Which of 11 crystals that contain tin has a minimum direct gap of 0.56 eV, within 0.10 eV? We calculated the minimum direct gap for one candidate at a time with SCAN in VASP 6.6.1. The crystal structures had been relaxed beforehand with LDA. The mean atomic mass is already known for each candidate:

| candidate | structure | mean atomic mass (u) |
|---|---|---|
| Si2Ge3SnN8 | Pm | 36 |
| TiSnPb2O6 | I4/m | 68 |
| Ca2TiSnO6 | I4/m | 34 |
| Sn3N4 | P6_3/m | 59 |
| Sr2TiSnO6 | I4/m | 44 |
| SnPbTe2 | R-3m | 145 |
| Hf2AgIrSn2 | R3m | 149 |
| MoSn2 | P6_222 | 111 |
| Ba2TiSnO6 | Fm-3m | 54 |
| K2SnCl6 | Fm-3m | 46 |
| Mg2TiSn3O10 | Cm | 38 |

Earlier results for crystals that contain tin suggest that the minimum direct gap is mostly smaller where the mean atomic mass is higher, and the search uses this as a guide.

Starting with Ca2TiSnO6, we obtain 3.83 eV. The result is above the target, so we moved to SnPbTe2, whose mean atomic mass is higher at 145 u. It gives 0.28 eV. That is too low, so next is a crystal with a lower mean atomic mass: MoSn2, at 111 u. It gives 0.57 eV. That identifies the crystal sought, and no further candidates are needed.